### Finding the share of Y replaced by Hf that gives YB2 (P6/mmm) a chosen volume per atom

For YB2 (P6/mmm), which share of Y replaced by Hf gives a volume per atom of 11.1 Å³? Within 0.1 Å³ is close enough. Calculations with PBEsol in VASP 6.6.1 will tell. Calculations can be run at 0, 33.3, 66.7 and 100 %, and at no other setting.

A first calculation at 100 % gives 9.7 Å³. Starting at an extreme setting gave a value that was too low. Only one direction is now open. The next run uses 66.7 % and returns 10.4 Å³.

A linear estimate from the last two points puts the target near 33 %. We run at 33.3 %, the closest setting on offer, and get 11.1 Å³. That lies within the tolerance. The search is complete after three runs.